For Nb3Ru2N5 (R-3m), the lattice parameter c should reach 35.313 Å, within 0.050 Å. The task is to find the pressure at which this happens. Each run is a PBE calculation in the unnamed plane-wave code. Runs are possible only at the following settings: 0, 3, 6, 9 and 12 GPa.

The search begins at 6 GPa. Here the result is 34.709 Å.

So far the result is too low. Since pressure usually shortens the lattice parameters, the next setting should be 3 GPa. The run with 3 GPa gives 34.982 Å.

I drew a straight line through the last two results. It meets the target at about -0.6 GPa. The nearest setting is 0 GPa, which gives 35.289 Å.

This value is close enough to 35.313 Å. No further runs are needed.